Which biaxial strain in the (0001) plane brings the mean nearest-neighbour distance of Mg2SiGeO6 (R3) to 1.854 Å, within 0.002 Å? PBEsol calculations in Quantum ESPRESSO are made at several settings to find out. The available settings are limited to -2, -1, 0, +1 and +2 %.

At +1 %, the first result is 1.863 Å.

So far the value was too high. The next setting, -1 %, lies on the side indicated by the fact that stretching a crystal usually moves its atoms apart. Its result was 1.844 Å.

A linear estimate from the last two results puts the target near +0.1 %. The closest setting is 0 %, which gives 1.853 Å.

After three runs, the setting 0 % gives 1.853 Å, which meets the target of 1.854 Å.